There are 9 bromine-doped crystals that contain sulfur to choose from. The target is a substitution energy of 0.39 eV, with a tolerance of 0.04 eV. The candidates are calculated one after another with MACE-MPA-0 in MACE.

Earlier calculations give the distance to the site's neighbours for every candidate. We collect them in the following table.

```
candidate     crystal structure                                                                defect  mean distance to neighbours (Å)
Cd3Hg3Se4S2                P3m1                                            Br-doped, cell of 36 atoms                           3.0203
LiGaS2                    I-42d                                            Br-doped, cell of 32 atoms                           2.6248
Mg2Cd4Se3S3               P-3m1                                            Br-doped, cell of 36 atoms                           2.9168
PdS                      P4_2/m                                            Br-doped, cell of 32 atoms                           2.5219
Hg2SeS                     P3m1                                            Br-doped, cell of 32 atoms                           2.9813
Zn2Cd2SeS3                 P3m1                                            Br-doped, cell of 32 atoms                           2.8093
Cd2SeS                      R3m  Br-doped, +0.5% biaxial strain in the (0001) plane, cell of 28 atoms                           2.9249
Ag2HgSnSe2S2                 C2                                            Br-doped, cell of 32 atoms                           3.0002
MgZnSeS                    Pmm2                                            Br-doped, cell of 32 atoms                           2.7504
```

We use a trend to guide the search. For bromine-doped crystals that contain sulfur, earlier results link a larger distance to the site's neighbours to a lower substitution energy in most cases. The first crystal to be calculated is Br-doped Mg2Cd4Se3S3. It gives -0.09 eV. The result falls short of the target. The next crystal needs a smaller distance to the site's neighbours. Br-doped MgZnSeS fits this with 2.7504 Å. Its result is 0.01 eV. The last result is below the target. So I looked for a smaller distance to the site's neighbours. Br-doped PdS has a distance to the site's neighbours of 2.5219 Å and gives 0.46 eV. This is too high. The next choice is Br-doped LiGaS2, which has a larger distance to the site's neighbours of 2.6248 Å. Its result is 0.15 eV. After four runs, no matching crystal was found. The search rule and the earlier results set the expected distance to the site's neighbours between 2.5219 Å and 2.6248 Å. However, no untried candidate has a distance to the site's neighbours in this interval. The nearest result belongs to Br-doped PdS, with a value of 0.46 eV.